**Reaching a target minimum direct gap in W2Mo2SeS7 (P3m1) by adjusting the biaxial strain in the (0001) plane**

The question is at which biaxial strain in the (0001) plane the minimum direct gap of W2Mo2SeS7 (P3m1) reaches 1.76 eV, within 0.01 eV. Calculations with PBE+D3(BJ) in VASP are used to answer it. Runs can be carried out at -1.5, -1, -0.5 and 0 %, and at no other setting.

At 0 %, the first calculation gives 1.56 eV. The opening run, at an outermost setting, returned a value below the target. All remaining candidates lie on one side of it. The search continues with −0.5 %, which gives 1.62 eV.

A linear estimate based on the two most recent runs gives about −1.67 %. The nearest setting available is −1.5 %, and the result there is 1.75 eV. This result is within the tolerance. No further run is needed.

Table 1 gathers the runs described in this section. Each row corresponds to one run, in the order performed.

```
strain (%)	minimum direct gap (eV)
0	1.56
-0.5	1.62
-1.5	1.75
```